**How the strain along [010] under uniaxial stress controls the uniaxial stress of GaCuAsCl (Cc)**

We want the strain along [010] under uniaxial stress at which GaCuAsCl (Cc) has a uniaxial stress of −0.515 GPa, give or take 0.090 GPa. To find it we run PBE calculations with VASP. Keep in mind, though, that runs are possible at -1.5, -0.75, +0.75 and +1.5 % and nowhere in between.

We start at +1.5 %, which gives 0.859 GPa. What we have so far is too high. Physics helps here: more stretching needs more tensile stress. Following that, the next setting is +0.75 %, and it gives 0.440 GPa. Drawing a straight line through the last two points puts the target near −0.96 %, so we go to −0.75 %, the closest available setting, and get −0.456 GPa. This lands close enough to −0.515 GPa, so we are done after three runs.